Finding the biaxial strain in the (10-10) plane that gives LaYScAlO6 (R3) a chosen volume per atom

For LaYScAlO6 (R3), the volume per atom depends on biaxial strain in the (10-10) plane. Which value gives 11.76 Å³, within 0.02 Å³? PET-MAD-S 1.6 calculations in UPET decide. Each run must use one of the listed settings. These are 0, +0.8, +1.6 and +2.4 %.

First try: +2.4 %. This gives 12.14 Å³. Here the result is too high. It is known that stretching a crystal usually gives it more volume. Following this, we try +0.8 %. It yields 11.88 Å³. Draw a straight line through the last two results. It hits the target at about +0.06 %. We run the nearest setting, 0 %, and get 11.75 Å³. Close enough. The target of 11.76 Å³ is reached, and the search ends after three runs.